Screening of crystals of space group Pna2_1 for a target minimum direct gap

Which of 12 crystals of space group Pna2_1 has a minimum direct gap of 3.45 eV within 0.10 eV? To answer this, candidates were calculated one after another using PBE as implemented in the unnamed plane-wave code. The table below gives the mean nearest-neighbour distance of each candidate, taken from earlier calculations.

| candidate | mean nearest-neighbour distance (Å) |
|---|---|
| SiO2 | 1.6250 |
| MgGeAs2 | 2.4985 |
| TiZnO3 | 1.8952 |
| MgGeSb2 | 2.7105 |
| MgGeP2 | 2.3929 |
| MgGeN2 | 1.9309 |
| GaInN2 | 2.0200 |
| ZnGeN2 | 1.9199 |
| ZnSiN2 | 1.8274 |
| InCuO2 | 1.8939 |
| LiInS2 | 2.4655 |
| LiInSe2 | 2.5833 |

For crystals of space group Pna2_1, earlier calculations indicate that the minimum direct gap is mostly smaller where the mean nearest-neighbour distance is larger. This relation informed the order in which candidates were examined.

1. For SiO2, taken first, the result is 5.64 eV.
2. Since the result is too high, a candidate with a larger mean nearest-neighbour distance was selected, namely GaInN2 (2.0200 Å), which gives 0.51 eV.
3. Joining the last two points by a straight line suggests a mean nearest-neighbour distance of roughly 1.7936 Å. We therefore calculated ZnSiN2 (1.8274 Å), the closest of those left, obtaining 3.47 eV.

Its value matches the target of 3.45 eV within the tolerance, so this is the crystal being looked for.